### Screening crystals that contain germanium by Debye temperature

The aim is to find, among 12 crystals that contain germanium, a crystal whose Debye temperature is 628 K within 20 K. We use PBEsol in the unnamed plane-wave code and calculate one candidate at a time. Each candidate's mean atomic mass is available in advance, as listed below.

| candidate | structure | mean atomic mass (u) |
|---|---|---|
| Ti6SiGe2 | P-62m | 51.17 |
| Si2Ge3C | P3m1 | 47.68 |
| SiGe2Sn3N8 | Cm | 45.82 |
| Si3Ge2SnN8 | Cc | 32.88 |
| Ti3TaSi2Ge2 | Pmmm | 65.75 |
| Si3Ge3N8 | Cc | 29.59 |
| Ge3Sn3N8 | Imm2 | 49.01 |
| Si4GeC5 | P3m1 | 24.50 |
| MgCdGe | half-Heusler | 69.78 |
| Pd6SiGe2 | P-62m | 90.21 |
| Si2GeSn3N8 | Cm | 42.64 |
| SiGe2Sn3 | P3m1 | 88.25 |

In earlier results for crystals that contain germanium, a higher mean atomic mass usually came with a lower Debye temperature. The search makes use of this. For Ti6SiGe2, the first candidate, the Debye temperature is 516 K. The result is below the target. Next is Si2GeSn3N8, with a lower mean atomic mass of 42.64 u, which gives 644 K. This crystal is the one we were looking for.